The biaxial strain in the (0001) plane at which the volume per atom of Co3Ni2Pd2 (R3m) reaches 12.63 Å³, within 0.03 Å³, is sought by calculations with PBE in the unnamed plane-wave code. Only the settings -1.6, -0.8, 0, +0.8 and +1.6 % are available for runs.

At 0 %, a value of 12.38 Å³ is obtained in the first run.
Because stretching a crystal usually gives it more volume, and the value so far is too low, the search was moved to +0.8 %. A value of 12.51 Å³ was found.
By linear estimate, the target should be reached at about +1.54 %. The next run is therefore made at +1.6 %, which gives 12.64 Å³.
This lies within the tolerance of the target, and the search is stopped here.